PET-MAD-S 1.6 calculations in UPET are used to find the biaxial strain in the (0001) plane at which the volume per atom of TaWMoN3 (P3m1) equals 10.554 Å³ to within 0.030 Å³. Runs are available at -1, 0, +1 and +2 % and at no other settings.

The first run, at 0 %, gives 10.345 Å³. The value obtained so far is too low. Since stretching a crystal usually gives it more volume, the next run uses +2 %, which gives 10.647 Å³.

At +1 %, the available setting closest to the linear estimate of +1.4 % from the last two runs, the result is 10.491 Å³. Since +1 % and +2 % are neighbours among the available settings and the target of 10.554 Å³ lies between their results, there is nothing further to try. Neither result is within the tolerance. The nearer one belongs to +1 %, at 10.491 Å³. Interpolating linearly between them, the target would be met at roughly +1.4 %.

For reference, the runs are listed below in the order in which they were made.

```json
[
  {"strain (%)": 0, "volume per atom (Å³)": 10.345},
  {"strain (%)": 2, "volume per atom (Å³)": 10.647},
  {"strain (%)": 1, "volume per atom (Å³)": 10.491}
]
```